This section describes a search among 11 films that contain cadmium for one whose ionisation energy equals 5.96 eV, within 0.04 eV. Each candidate is calculated individually with r2SCAN in the unnamed plane-wave code. The table below lists the previously calculated band gap for each of the candidates.

```json
[
  {"candidate": "Cd6TeS5(100)", "crystal structure": "C2", "film": "12.6 Å", "band gap (eV)": 1.69},
  {"candidate": "MgCdSeS(11-20)", "crystal structure": "P3m1", "film": "8.3 Å", "band gap (eV)": 2.82},
  {"candidate": "Mg2CdSeS2(010)", "crystal structure": "Cmc2_1", "film": "3.6 Å", "band gap (eV)": 3.52},
  {"candidate": "Zn4CdTeSe4(100)", "crystal structure": "Imm2", "film": "8.2 Å", "band gap (eV)": 2.01},
  {"candidate": "CdS(110)", "crystal structure": "zinc blende", "film": "18.5 Å", "band gap (eV)": 1.78},
  {"candidate": "ZnCd2Hg2S5(010)", "crystal structure": "Cm", "film": "6.1 Å", "band gap (eV)": 1.76},
  {"candidate": "CsCd4As3(11-20)", "crystal structure": "R-3m", "film": "4.5 Å", "band gap (eV)": 1.41},
  {"candidate": "MgCdHg3S5(100)", "crystal structure": "Imm2", "film": "6.2 Å", "band gap (eV)": 1.16},
  {"candidate": "ZnCd4Te4Se(100)", "crystal structure": "I-4m2", "film": "9.0 Å", "band gap (eV)": 1.76},
  {"candidate": "Mg2CdSe3(010)", "crystal structure": "Cc", "film": "6.3 Å", "band gap (eV)": 2.75},
  {"candidate": "ZnCd2Hg3Te3S3(010)", "crystal structure": "Cm", "film": "13.0 Å", "band gap (eV)": 0.85}
]
```

Previous calculations on films that contain cadmium show a tendency for the ionisation energy to be higher when the band gap is larger. This tendency informs the choice of the next candidate. For CdS(110), the first crystal considered, the calculation gives 6.25 eV. Being above the target, this result points to a crystal with a smaller band gap. CsCd4As3(11-20), whose band gap is 1.41 eV, gives 3.83 eV. This is too low, so a crystal with a larger band gap is chosen next: ZnCd2Hg2S5(010), with a band gap of 1.76 eV. It gives 5.98 eV. This crystal is therefore the one sought, and the search ends after three runs.